The target is a maximum atomic spin moment of 1.477 μB for VSnSe2S2 (P3m1), within 0.006 μB. The setting to vary is biaxial strain in the (0001) plane. Each run uses LDA in CP2K 2026.2. The structures came from an earlier relaxation. That relaxation used PBE+D3(BJ). The settings at which a calculation may be performed are restricted to -1, 0, +1 and +2 %.

The first run is at 0 %. It gives 1.383 μB.

The value is too low. With one run, the direction is open. A second run at -1 % yields 1.358 μB.

The result got worse. The search turns around to +2 %. The value there is 1.479 μB.

The target is met within the tolerance. That ends the search after three runs.

The next table gathers the runs. Each row is one run, in the order it was made.

```
strain (%)  max. spin moment of an atom (μB)
0                                      1.383
-1                                     1.358
2                                      1.479
```